AlFe2B2 (Cmmm): search over biaxial strain in the (001) plane for a target maximum atomic spin moment

Target for AlFe2B2 (Cmmm): a maximum atomic spin moment of 1.14 μB, within 0.01 μB. I change the biaxial strain in the (001) plane and calculate each setting with PBEsol in VASP 6.6.1. Runs are possible at 0, +0.8, +1.6 and +2.4 % and at no other setting.

Starting at 0 %, I get 1.21 μB.

My starting point was already at the end of the range, and the result there was too high. That leaves only one direction to go, so the next run was +0.8 %, which gave 1.18 μB.

The linear estimate from the last two runs is about +1.87 %. I used +1.6 %, the closest setting, and got 1.14 μB.

Good enough: the result is within tolerance, and I made three runs in total.